Finding the pressure that gives Mg4Zn3O7 (R3m) its wanted density

This search asks at which pressure Mg4Zn3O7 (R3m) reaches a density of 5.220 g/cm³, within 0.010 g/cm³. LAMMPS 22 Jul 2025 with rigid-ion Morse supplies the values. The available runs use 0, 2, 4 and 8 GPa, and nothing lies in between.

Starting at 4 GPa, we find 5.270 g/cm³.

So far the value is too high. We know that pressure raises the density. This points to 2 GPa as the next setting, and it yields 5.215 g/cm³.

This lies within the tolerance, so the search stops after two runs.